### Tuning the shear modulus of CaTe (rock salt) by share of Te replaced by Se

To establish the share of Te replaced by Se at which the shear modulus of CaTe (rock salt) equaled 25.4 GPa to within 0.5 GPa, a series of PBEsol calculations was run in GPAW 26.7.0. Only the settings 0, 50, 75 and 100 % were available for the calculations.

The search began at 50 %, which gave 29.1 GPa.

The first value was too high. To find the direction of change, a run at 100 % was added, yielding 34.7 GPa.

A linear estimate from the last two runs placed the target near 17 %. The run at 0 %, the closest available setting, yielded 25.4 GPa.

At 0 %, the 25.4 GPa obtained met the target. The search required three runs.